Among 15 crystals that contain aluminium, the question is which has an effective hole mass of 0.32 mₑ, within 0.06 mₑ. To answer it, candidates are calculated in turn with rSCAN in GPAW 26.7.0. Before these calculations, the structures had been relaxed with another method, PBE. Earlier calculations give the minimum direct gap for every candidate, as listed below.

| candidate | structure | minimum direct gap (eV) |
|---|---|---|
| Al2Ga2AsP3 | Fmm2 | 1.9 |
| AlGaCu2Se4 | I-4 | 0.8 |
| Al2SbAs | P-4m2 | 1.0 |
| AlGaBN3 | P3m1 | 3.8 |
| Al2GaBN4 | Pm | 4.1 |
| Al5InP6 | Cm | 2.3 |
| AlGaInP3 | Imm2 | 1.8 |
| AlIn2As2P | Cm | 0.9 |
| AlCuS2 | I-42d | 2.1 |
| Al5BP6 | Cm | 1.5 |
| Li2Al2SiGe3O12 | P1 | 4.4 |
| AlGaO3 | R-3 | 4.6 |
| Al4GaAs2P3 | Imm2 | 1.8 |
| AlGaSbP | Pmm2 | 0.7 |
| Al5GaP6 | Cm | 2.4 |

Within crystals that contain aluminium, the effective hole mass has mostly been larger where the minimum direct gap is larger, according to earlier results. This rule, limited to crystals that contain aluminium, steers the choice of candidates.

The first candidate is AlGaO3, with an effective hole mass of 1.63 mₑ. That is too high, so the next candidate has a smaller minimum direct gap: AlGaInP3, with 1.8 eV. It gives 0.25 mₑ. A linear estimate from the last two results places the target near a minimum direct gap of 1.9 eV. The closest remaining candidate is Al2Ga2AsP3, at 1.9 eV. It gives 0.27 mₑ. This crystal meets the target of 0.32 mₑ, and the search stops after three runs.